**Finding a given maximum zone-centre phonon frequency without LO shift among crystals of four elements**

Task: find which of 14 crystals of four elements has a maximum zone-centre phonon frequency without LO shift of 722.41 cm⁻¹, within 20.00 cm⁻¹. Maximum zone-centre phonon frequency without LO shift calculated one candidate at a time with SevenNet-l3i5 in SevenNet 0.13.0.

Candidates with their known mean atomic mass:

```
candidate    structure  mean atomic mass (u)
Sc2GaInS6           R3                 46.68
LaScAl2O6         Imm2                 33.38
Sr2CrGeO6        P-3m1                 39.59
La2TiGaO6          R-3                 49.14
Zr3SnPb2O9      P4/mmm                 63.38
Y2ScAlN4        I4/mmm                 38.22
Ti2NbCr2N5         R3m                 36.27
GaHgSbSe           R3m                117.76
Y2TaNbO8            C2                 48.30
LiAgSnN2         P-4m2                 52.31
Hf2CoNi3Si4       C222                 70.43
Mg2Cd2SeS3        P3m1                 56.07
La2I2NCl         P-4m2                 96.85
Sr2PtSeO6         C2/m                 54.53
```

The choice of candidates relies on earlier results for crystals of four elements, in which a higher mean atomic mass has mostly come with a lower maximum zone-centre phonon frequency without LO shift. Sr2CrGeO6 first. Result 619.33 cm⁻¹. To bring the result up, LaScAl2O6 is calculated next, with a lower mean atomic mass of 33.38 u. It gives 711.71 cm⁻¹. This is the crystal sought. Search closed.